### Matching a wanted formation energy among crystals that contain mercury

We have 11 crystals that contain mercury and want one with a formation energy of -0.27 eV/atom, allowing 0.03 eV/atom. Calculations with PBEsol in the unnamed code are made for one candidate at a time. Below is the mean nearest-neighbour distance of each candidate, taken from earlier calculations.

| candidate | mean nearest-neighbour distance (Å) |
|---|---|
| ZnHgSe2 (P6_3mc) | 2.495 |
| Hg2C (antifluorite) | 2.569 |
| AgHgAsS3 (Cc) | 2.346 |
| HgCdTe2 (P-4m2) | 2.813 |
| Zn2Cd2HgS5 (R3m) | 2.413 |
| Hg4TeS3 (P-43m) | 2.593 |
| Cd2HgS3 (P3m1) | 2.527 |
| HgTe5 (Pmna) | 2.996 |
| Mg2ZnHgS4 (I-42m) | 2.382 |
| ZnHg4S5 (I-4m2) | 2.482 |
| Zn5HgS6 (P3m1) | 2.334 |

A useful guide comes from earlier results for crystals that contain mercury. Those with a larger mean nearest-neighbour distance mostly have a higher formation energy, so we pick candidates with this in mind.

The first candidate is HgTe5, and its formation energy comes out as 0.10 eV/atom. The value lies above the target. Moving to a smaller mean nearest-neighbour distance, we calculate HgCdTe2, whose mean nearest-neighbour distance is 2.813 Å, and get -0.26 eV/atom. The search is finished, since this crystal comes close enough to -0.27 eV/atom. It took two runs.